The task is to determine the biaxial strain in the (0001) plane that brings the maximum zone-centre phonon frequency without LO shift of GaInSb2 (P3m1) to 164.2 cm⁻¹ within 0.7 cm⁻¹. All runs use SevenNet-0 in SevenNet. The set of permitted settings is -2, -1, 0, +1 and +2 %. Runs outside this set are not possible.

The first run, at 0 %, gives 171.2 cm⁻¹. The value is too high, and the direction of change is not yet known. A second run at -1 % gives 174.4 cm⁻¹. By a linear estimate, the target lies at about +2.2 %. Running at the nearest available setting, +2 %, gives 163.8 cm⁻¹. This is within tolerance of the target, and the search ends.

Runs described above, in the order in which they were made:

```
strain (%)  max. phonon at Γ, no LO shift (cm⁻¹)
0                                          171.2
-1                                         174.4
2                                          163.8
```